### Finding the biaxial strain in its plane that gives PbSe (single layer) a target band gap

We want the band gap of PbSe (single layer) to come to 1.25 eV, give or take 0.01 eV, and we look for the biaxial strain in its plane that does this. Each run is a PBEsol calculation in VASP. Keep in mind that runs are possible only at -2, -1, 0, +1 and +2 %.

Our first calculation is at 0 %. It gives 1.15 eV. The value is below the target, but one run does not show the direction. So we try -1 %, which gives 1.09 eV. The linear estimate from the two latest results is about +1.7 %. The closest setting to that is +2 %, which gives 1.25 eV. That is within the tolerance, and the search ends here.

For reference, all of these runs are collected here in the order they were carried out.

```
strain (%)  band gap (eV)
0                    1.15
-1                   1.09
2                    1.25
```